Searching films that contain strontium for a crystal with the wanted band gap

The task is to find, among 12 films that contain strontium, one whose band gap is 1.50 eV, within 0.10 eV. I calculate candidates one by one with r2SCAN in the unnamed plane-wave code. Here is the mean nearest-neighbour distance for each candidate, as known from earlier calculations.

| candidate | crystal structure | film | mean nearest-neighbour distance (Å) |
|---|---|---|---|
| SrNiO3(10-10) | P6_3mc | 13.9 Å | 2.0062 |
| SrAlGaSe4(101) | P4/nbm | 12.0 Å | 2.4666 |
| SrSi2(001) | P4_132 | 6.6 Å | 2.6248 |
| Sr8Pb4As6O3(100) | – | 7 Å, Pb at the surface | 2.7005 |
| Sr2ZrSnO6(100) | P4/mbm | 8.7 Å | 2.1090 |
| Sr2SnO4(110) | Cmce | 10.4 Å | 2.1392 |
| SrBiClO2(100) | Cmcm | 11.4 Å | 2.3664 |
| Sr2ScBiO6(11-20) | R-3 | 8.7 Å | 2.1059 |
| Ba6Sr5Ca4S15(100) | – | 11 Å, Ca at the surface | 2.9233 |
| SrAlGaS4(101) | P4/nbm | 9.2 Å | 2.3127 |
| Sr2As(100) | I4/mmm | 4.8 Å | 3.1222 |
| SrGeF6(110) | Fm-3m | 8.9 Å | 1.8678 |

Earlier results for films that contain strontium show that those with a larger mean nearest-neighbour distance mostly have a smaller band gap, and I use that to guide the choice. For SrNiO3(10-10), the first candidate, the band gap comes out at 1.63 eV. Too high, so I move to a larger mean nearest-neighbour distance. Sr2ScBiO6(11-20) has 2.1059 Å and comes out at 1.51 eV. That is within the tolerance, so this is the crystal the search was for.